Here is a search problem. Which of these 13 crystals that contain titanium has a density of 10.69 g/cm³ to within 0.30 g/cm³? We answer it with MACE 0.3.16 at the MACE-MPA-0 level, one candidate after another. Each candidate's mean atomic mass is known in advance and listed here.

```json
[
  {"candidate": "Ti2Co3Si4", "structure": "P-3m1", "mean atomic mass (u)": 42.8},
  {"candidate": "HfTiNb2Si8", "structure": "Imm2", "mean atomic mass (u)": 53.1},
  {"candidate": "TiWC", "structure": "P3m1", "mean atomic mass (u)": 81.2},
  {"candidate": "TiSi2N4", "structure": "I-42d", "mean atomic mass (u)": 22.9},
  {"candidate": "NaTi2BiO6", "structure": "P4/mmm", "mean atomic mass (u)": 42.4},
  {"candidate": "TiAl3", "structure": "Cu3Au type", "mean atomic mass (u)": 32.2},
  {"candidate": "Zr2TiWSi4", "structure": "Pm", "mean atomic mass (u)": 65.8},
  {"candidate": "Nd2TiAlO6", "structure": "P4/mmm", "mean atomic mass (u)": 45.9},
  {"candidate": "Ti3VS8", "structure": "Immm", "mean atomic mass (u)": 37.6},
  {"candidate": "Hf2Ti2WC5", "structure": "R3m", "mean atomic mass (u)": 69.7},
  {"candidate": "Sc2TiBiO6", "structure": "R32", "mean atomic mass (u)": 44.3},
  {"candidate": "TiTaAl4", "structure": "Imma", "mean atomic mass (u)": 56.1},
  {"candidate": "TiCo2PtSi4", "structure": "Pm", "mean atomic mass (u)": 59.1}
]
```

To choose the next candidate, we use a trend from earlier results for crystals that contain titanium: where the mean atomic mass is higher, the density is mostly higher too.

The first candidate is TiSi2N4. Its density comes out as 3.52 g/cm³. Being below the target, the result points to a higher mean atomic mass. For Hf2Ti2WC5 (mean atomic mass 69.7 u), the calculation gave 10.34 g/cm³. This is too low, so a crystal with a higher mean atomic mass is chosen next: TiWC, with a mean atomic mass of 81.2 u. It gives 10.89 g/cm³. So this crystal is the one we were looking for.